The goal is a bulk modulus of 52.0 GPa, within 6.0 GPa. There are 13 crystals that contain lanthanum to choose from, and each is calculated with PBEsol in the unnamed plane-wave code only when needed. From earlier calculations, the mean nearest-neighbour distance is already known for each candidate:

```
candidate            mean nearest-neighbour distance (Å)
ThLaRu6B4 (P6/mmm)                                  2.33
LiLaSi (P6_3/mmc)                                   2.81
LaScSn (I4/mmm)                                     3.14
LaHfN2 (R-3m)                                       2.34
La4Pt4Bi3Sb (P-43m)                                 2.94
La3ScN (Pm-3m)                                      2.75
La4C4SO3 (Cm)                                       2.01
Ba3LaBi2 (Immm)                                     3.52
La2CdSiO6 (R-3)                                     1.96
LaC2 (I4/mmm)                                       1.74
KLaRu2O6 (Amm2)                                     2.07
LaIn2N3 (P-3m1)                                     2.41
La5Pb3Br (P6_3/mcm)                                 3.24
```

To pick the next candidate, we use a trend seen in earlier results for crystals that contain lanthanum: a larger mean nearest-neighbour distance mostly comes with a lower bulk modulus.

First, La3ScN is calculated, giving 61.0 GPa. That is too high, so the next candidate should have a larger mean nearest-neighbour distance: LiLaSi, with 2.81 Å. It gives 58.5 GPa. With the value above the target, LaScSn is chosen for its larger mean nearest-neighbour distance of 3.14 Å. It yields 59.3 GPa. Against the rule of thumb, LaScSn takes the result further from the target. Clearly mean nearest-neighbour distance is not the only factor, and the search continues. Since the result is too high, we pick a crystal with a larger mean nearest-neighbour distance, namely La5Pb3Br (3.24 Å), and get 54.6 GPa. Since the result lies within the tolerance, the search is over and this crystal is the one sought.